Calculations with PET-OMat-S in UPET 0.3.1 are used to find the strain along [100] under uniaxial stress at which the volume per atom of Ti2N2O (Cmc2_1) equals 16.501 Å³ to within 0.010 Å³. Within this work, runs are possible at -4.5, -3, -1.5 and 0 % and at no other settings.

At -1.5 %, the first run yields 16.533 Å³. It is known that stretching a crystal usually gives it more volume. With the present value too high, the next run therefore uses -3 %, which yields 16.504 Å³. Here the tolerance is met, and the search stops after two runs in total.